The aim is to find the biaxial strain in the (0001) plane at which GeC (wurtzite) has a band gap of 2.70 eV, within 0.02 eV. The band gap is calculated with GFN1-xTB in tblite. Calculations are available only at -1, 0, +1 and +2 %.

We start at +1 %, which gives 2.85 eV. This exceeds the target. A second run at 0 % is needed to find the direction, and it gives 2.98 eV. A straight line through the last two runs reaches the target at about +2.2 %. The nearest available setting is +2 %, which gives 2.69 eV. With this result inside the tolerance, the search is complete after three runs.